The question is this. At which biaxial strain in the (001) plane does the mean nearest-neighbour distance of MnS2 (Pnnm) reach 2.300 Å, within 0.003 Å? We answer it with calculations using PBE in CP2K. Only a fixed set of settings can be run: 0, +1.5, +3 and +4.5 %.

At 0 %, the starting point, the value comes out as 2.269 Å. Here the result is too low. Since stretching a crystal usually moves its atoms apart, we can tell where to look rather than guess. The next run uses +3 %, and it yields 2.312 Å. From the last two points, a straight line predicts the target at roughly +2.2 %. At +1.5 %, the nearest available setting, we get 2.299 Å. This is within the tolerance of the target, so the search ends after three runs.